The search covers 8 films that contain rhodium, and ends when a candidate with a density of states near the Fermi level of 1.587 states/eV per atom, within 0.040 states/eV per atom, is found. Each PBE calculation is done in SIESTA 5.4.2. The candidates and their mean nearest-neighbour distance, taken from earlier calculations, are shown below.

| candidate | crystal structure | film | mean nearest-neighbour distance (Å) |
|---|---|---|---|
| RhRu(11-20) | R-3m | 6.7 Å | 2.5819 |
| RhO2(001) | rutile | 4.6 Å | 1.9024 |
| MgRh(110) | CsCl type | 4.4 Å | 2.6646 |
| AlRh(110) | CsCl type | 12.7 Å | 2.5603 |
| Rh3W(0001) | P6_3/mmc | 6.5 Å | 2.6396 |
| RhIrO4(100) | Cmmm | 12.8 Å | 1.9620 |
| Al4CuRh(100) | I422 | 6.0 Å | 2.4940 |
| PtRh(10-10) | R-3m | 3.9 Å | 2.6600 |

In earlier results for films that contain rhodium, those with a larger mean nearest-neighbour distance have mostly had a higher density of states near the Fermi level. This trend, which holds for films that contain rhodium, is used to guide the choice.

Starting with Rh3W(0001), the result is 1.468 states/eV per atom. The result falls short of the target, so a crystal with a larger mean nearest-neighbour distance is needed. MgRh(110), with 2.6646 Å, gives 1.609 states/eV per atom. With this result the crystal sought has been found, and the search ends.